Finding a crystal with a target formation energy among crystals that contain titanium

We search 12 crystals that contain titanium for a formation energy of -2.215 eV/atom, allowing 0.100 eV/atom. The formation energy of each candidate is computed separately with WC in SIESTA 5.4.2.

The table lists the mean nearest-neighbour distance for each candidate, taken from earlier calculations.

```json
[
  {"candidate": "ZrHfTi2Si3Ge (Pm)", "mean nearest-neighbour distance (Å)": 2.56},
  {"candidate": "TiWGe2 (Pmm2)", "mean nearest-neighbour distance (Å)": 2.66},
  {"candidate": "HfTiPb2O6 (R3m)", "mean nearest-neighbour distance (Å)": 2.09},
  {"candidate": "TiTaO4 (Cmmm)", "mean nearest-neighbour distance (Å)": 2.00},
  {"candidate": "Hf3Ti4N7 (C2/m)", "mean nearest-neighbour distance (Å)": 2.14},
  {"candidate": "Hf2TiSiO8 (Pm)", "mean nearest-neighbour distance (Å)": 1.92},
  {"candidate": "Ti3Cu (Pm-3n)", "mean nearest-neighbour distance (Å)": 2.54},
  {"candidate": "Ti4Sn2CN (P-3m1)", "mean nearest-neighbour distance (Å)": 2.32},
  {"candidate": "TiReB (Fmmm)", "mean nearest-neighbour distance (Å)": 2.33},
  {"candidate": "Zr2HfTiS8 (C222)", "mean nearest-neighbour distance (Å)": 2.46},
  {"candidate": "MgTiO3 (C2/m)", "mean nearest-neighbour distance (Å)": 1.90},
  {"candidate": "BaTiS3 (P6_3/mmc)", "mean nearest-neighbour distance (Å)": 2.60}
]
```

The choice is guided by earlier results for crystals that contain titanium: where the mean nearest-neighbour distance is larger, the formation energy is mostly higher as well.

1. First, Zr2HfTiS8: the result is -1.491 eV/atom.
2. The result exceeds the target. We move to a smaller mean nearest-neighbour distance and take Ti4Sn2CN (2.32 Å), which yields -1.081 eV/atom.
3. Against the rule of thumb, Ti4Sn2CN took the value further from the target. The mean nearest-neighbour distance alone does not decide the outcome, and we go on. Since the value is above the target, we turn to TiTaO4, with a smaller mean nearest-neighbour distance of 2.00 Å. It returns -3.129 eV/atom.
4. From the last two results, a linear estimate points to a mean nearest-neighbour distance of roughly 2.14 Å. Among those left, Hf3Ti4N7 is closest with 2.14 Å. It returns -2.169 eV/atom.

The result is close enough to -2.215 eV/atom, and this crystal completes the search.